### The electron affinity of films that contain gallium and how to select by it

In this exercise we search among 11 films that contain gallium for one whose electron affinity is 2.361 eV within 0.060 eV. Each candidate is calculated in turn with HSE06@PBE in GPAW. The crystal structures used here had been relaxed beforehand with another method, PBE.

Earlier calculations give the band gap of each candidate, as listed in the table below.

| candidate | crystal structure | film | band gap (eV) |
|---|---|---|---|
| Al2GaInN4(11-20) | P3m1 | 4.9 Å | 2.1 |
| AlGa2Sb3(11-20) | P3m1 | 4.4 Å | 1.7 |
| GaIn5P6(10-10) | P31m | 12.5 Å | 1.8 |
| Al2GaP3(010) | Cc | 17.5 Å | 1.9 |
| GaInAsP(11-20) | R3m | 10.4 Å | 1.6 |
| CsGaS2(001) | C2/c | 11.0 Å | 3.7 |
| Ga2SbAs(110) | – | 9 Å, As at the surface | 1.0 |
| AlGaSbP(11-20) | R3m | 4.1 Å | 2.3 |
| AlGaB2N4(11-20) | P3m1 | 5.8 Å | 3.2 |
| Ga5SbP4(100) | Imm2 | 6.0 Å | 1.0 |
| Al4Ga6Sb5P5(11-20) | – | 9 Å, P at the surface | 1.0 |

Earlier results for films that contain gallium show that band gap and electron affinity mostly move in opposite directions, so that a larger band gap tends to go with a smaller value of electron affinity. We use this to guide the choice among the candidates. For Al2GaP3(010), our first candidate, the result is 4.194 eV. The value lies above the target, so the next candidate should have a larger band gap. We take CsGaS2(001), with 3.7 eV, and obtain 2.323 eV. We have therefore found the crystal we were looking for, after two runs in total.